**Surface energy of LiCl (rock salt) as a function of thickness of a film with (110) faces**

For LiCl (rock salt), the thickness of a film with (110) faces is varied until the calculated surface energy equals 0.370 J/m² within 0.001 J/m². All runs use PBEsol in Quantum ESPRESSO 7.5. Calculations are available only at the following settings: 3.6, 7.2, 10.7 and 14.3 Å.

The first run, at 7.2 Å, gives 0.354 J/m². With the value too low and only one run available, the correct direction is unknown. A run at 10.7 Å gives 0.371 J/m². This satisfies the tolerance, and the search is concluded.